## Pressure as a handle on the c-axis Drude plasma energy of Ti (hcp)

We look for the pressure that gives Ti (hcp) a c-axis Drude plasma energy of 4.072 eV, within 0.006 eV, using r2SCAN calculations in the unnamed plane-wave code. For this exercise, the available settings are limited to 0, 1.5, 3 and 4.5 GPa.

The search begins at 0 GPa, which gives 4.032 eV. Since the starting setting was an extreme one and its result came out too low, the search can only move in one direction. Trying 1.5 GPa gives 4.075 eV. This result lies within the tolerance, and the search ends here.